Runs with LDA in SIESTA 5.4.2 determine at which strain along [11-20] under uniaxial stress the minimum direct gap of GaInSeS (R3m) comes to 0.55 eV, within 0.02 eV. The crystal structures had been relaxed with r2SCAN+D3(BJ) before these calculations. Runs are possible only at the following settings: -3, -1.5, 0, +1.5 and +3 %.

Starting at 0 % gives 0.67 eV. This is too high, and one run does not show which way to go. A second run at +1.5 % gives 0.54 eV. This is within the tolerance. The search is complete after two runs. Exactly 0.55 eV lies at about +1.38 %, by interpolation between runs.